The question is which of 9 crystals that contain fluorine has a volume per atom of 18.830 Å³, within 0.300 Å³. The volume per atom is calculated with PW91 in SIESTA, one candidate at a time.

Below is the mean atomic mass of each candidate, which is known in advance.

```
candidate,mean atomic mass (u)
LaOF (P4/nmm),57.97
Na5LiF6 (P-3m1),19.66
CsCdF3 (cubic perovskite),60.46
Ba2LiAgF6 (Fm-3m),50.35
KF (rock salt),29.05
Cs3Cd2PbF9 (P-3m1),66.78
GaH2F (P4/mmm),22.68
Nb3O7F (Cmmm),37.25
BaLiF3 (cubic perovskite),40.25
```

The choice is guided by a trend seen in earlier results for crystals that contain fluorine: a higher mean atomic mass mostly goes with a larger volume per atom.

The first candidate is GaH2F, and its volume per atom comes out as 12.006 Å³.

That is too low, so a crystal with a higher mean atomic mass comes next: LaOF, whose mean atomic mass is 57.97 u. It gives 16.242 Å³.

To bring the value up, Cs3Cd2PbF9 is next, as its mean atomic mass is higher (66.78 u). The result is 20.165 Å³.

Based on a straight line through the previous two results, a mean atomic mass of about 63.78 u should do it. That makes CsCdF3 (60.46 u) the best choice left, and it gives 18.693 Å³.

It falls within the tolerance, so the crystal has been found.